At which share of N replaced by As does the mean nearest-neighbour distance of AlN (wurtzite) reach 1.884 Å, within 0.020 Å? This is answered with LDA calculations in GPAW. The available settings are limited to 0, 16.7, 66.7, 83.3 and 100 %.

Run 1 at 100 % yields 2.438 Å. Run one sat at the edge of the available settings and came out too high. With one side left to search, 83.3 % is next. Result: 2.207 Å. The last two runs, joined by a straight line, put the target near 60 %. The run at 66.7 %, the closest setting available, gives 2.085 Å. By a linear estimate the target lies at about 39 %. The next run is at the nearest available setting, 16.7 %: 1.927 Å. From a straight line through the two latest results, the target is expected near 3 %. At 0 %, the nearest setting available, the result is 1.880 Å. The target was 1.884 Å. This result is within tolerance, and the search stops here.